At which thickness of a film with (11-20) faces does the minimum direct gap of AlBN2 (P3m1) reach 2.3 eV, within 0.1 eV? Calculations with LDA in VASP answer this. Structural relaxation had been done earlier, with PBEsol. The choice is limited to 4.3, 5.7, 7.1 and 8.6 Å, since these are the only settings at which runs can be made.

The first run, at 4.3 Å, gives 1.9 eV. The first run used a setting at one end of the available range, and its result was too low. Only settings on one side of it remain, so the next run uses 5.7 Å, which gives 2.3 eV. The target, 2.3 eV, is reached within the tolerance, so the search ends.